Calculations with RPBE in GPAW 26.7.0 are used to search 9 crystals that contain molybdenum for one with a minimum direct gap of 0.606 eV, within 0.030 eV. Only one candidate is calculated at a time. Before the values were computed, the structures were relaxed with rev-vdW-DF2.

The mean atomic mass of each candidate is already known and is listed below.

```json
[
  {"candidate": "WMoTe2Se2", "structure": "P3m1", "mean atomic mass (u)": 115},
  {"candidate": "WMoTe4", "structure": "C2/m", "mean atomic mass (u)": 132},
  {"candidate": "MoO3", "structure": "Pnma", "mean atomic mass (u)": 36},
  {"candidate": "WMoTeSe3", "structure": "P3m1", "mean atomic mass (u)": 107},
  {"candidate": "MoTe2", "structure": "R3m", "mean atomic mass (u)": 117},
  {"candidate": "MoSiAs2O8", "structure": "Pm", "mean atomic mass (u)": 33},
  {"candidate": "WMoTe4", "structure": "Cm", "mean atomic mass (u)": 132},
  {"candidate": "MoSnS4", "structure": "P-6m2", "mean atomic mass (u)": 57},
  {"candidate": "MoTe2", "structure": "P6_3/mmc", "mean atomic mass (u)": 117}
]
```

For crystals that contain molybdenum, earlier results indicate that the minimum direct gap is mostly smaller where the mean atomic mass is higher. This trend is used in choosing the next candidate.

The first candidate is MoSnS4, and its minimum direct gap is found to be 1.122 eV. Since the result exceeds the target, the next candidate should have a higher mean atomic mass. WMoTeSe3 is chosen (107 u), and 0.620 eV is obtained. Since the target of 0.606 eV is met within the tolerance, this crystal is taken as the answer.